We want the biaxial strain in the (110) plane at which the lattice thermal conductivity at 300 K of MgZnO2 (P4/mmm) comes to 11.5 W/(m K), give or take 0.3 W/(m K), and we are finding it with PBEsol in GPAW. We can carry out the calculations at 0, +0.8, +1.6 and +2.4 %, and at no other settings.

At +0.8 %, the starting point, the result is 15.8 W/(m K). Since the value is too high and one run can't show the direction, we checked +2.4 % as well, which gives 11.6 W/(m K). This is close enough to the target of 11.5 W/(m K), and we stop after two runs.